Calculations with PBEsol in VASP were used to find the pressure at which the volume per atom of NbSiC2 (P6_3mc) came to 12.189 Å³, to within 0.050 Å³. Runs were available for 0, 5, 10 and 20 GPa, and only for these.

Starting at 10 GPa, the calculation returned 11.632 Å³.

5 GPa was run next and gave 11.888 Å³. It lay on the side indicated by physics, since pressure lowers the volume per atom and the value so far had been too low.

The straight line through the last two points crossed the target at about -0.9 GPa. At 0 GPa, the nearest setting, the result was 12.175 Å³.

The search ended here, since the result was within the tolerance.

Every run mentioned above appears in the table that follows, ordered as it was carried out.

| pressure (GPa) | volume per atom (Å³) |
|---|---|
| 10 | 11.632 |
| 5 | 11.888 |
| 0 | 12.175 |